At which share of P replaced by Sb does BP (wurtzite) have a density of 2.891 g/cm³? A deviation of up to 0.200 g/cm³ is accepted. The search uses PBEsol calculations run in the unnamed code. The set of accessible settings is limited to 0, 16.7, 66.7, 83.3 and 100 %.

At 66.7 %, the first run gives 5.520 g/cm³. The result lies above the target. The direction of change is not yet known. A second run follows at 83.3 %. It gives 5.890 g/cm³.

The result moved away from the target. So the search turns to 16.7 %, on the other side. It gives 3.805 g/cm³. Moving on in the same direction, the next run is at 0 %. The result is 3.006 g/cm³. With 3.006 g/cm³, the run at 0 % matches the target of 2.891 g/cm³. No further runs are needed.